The question here is simple: which biaxial strain in the (010) plane gives Al3GaInP5 (Imm2) an in-plane stress of 2.57 GPa, to within 0.30 GPa? We answer it step by step with GFN1-xTB calculations in tblite. Only the following settings are available for the runs: -2.4, -1.2, +1.2 and +2.4 %.

The first run, at +2.4 %, gives 3.12 GPa. So far the value is too high. Since more stretching needs more tensile stress, the next setting to try is +1.2 %, which gives 1.60 GPa. The settings +1.2 % and +2.4 % are neighbours, and the target of 2.57 GPa lies between their results, but neither result is within the tolerance. The closest is +2.4 %, with 3.12 GPa. A straight line between the two results would reach the target at about +2.0 %.